Screening crystals of space group P31m that contain nitrogen for a given elastic constant C33

Using MACE 0.3.16 with MACE-MPA-0, the elastic constant C33 is calculated for candidates from 14 crystals of space group P31m that contain nitrogen, one at a time, until one reaches 86.38 GPa within 10.00 GPa. Earlier calculations give the following values of formation energy for the candidates.

```
candidate	formation energy (eV/atom)
In6P5N	-0.15
NbAlN	-0.65
HfAlN	-0.78
ZrAlN	-0.81
Sc2AlGa3P5N	-0.52
In6Sb5N	-0.04
ScGa3In2N6	-0.47
Ga3B2SbAs3N3	-0.01
Cd2BiTe6N	0.13
In6As3P2N	-0.14
Al6As3P2N	-0.58
Al3Ga2InN6	-0.87
Al5GaN6	-1.31
Al2Ga3InP3N3	-0.45
```

Among crystals of space group P31m that contain nitrogen, a higher formation energy has mostly gone with a lower elastic constant C33 in earlier results. This trend is used to choose which candidate to try. First to be calculated is NbAlN, with an elastic constant C33 of 285.45 GPa. This is too high, so a crystal with a higher formation energy comes next: Cd2BiTe6N, whose formation energy is 0.13 eV/atom. It gives 5.81 GPa. A straight line through the two most recent results gives an estimated formation energy of -0.09 eV/atom for the target. In6Sb5N, whose formation energy of -0.04 eV/atom is the nearest available, gives 89.05 GPa. This crystal is therefore the one being looked for.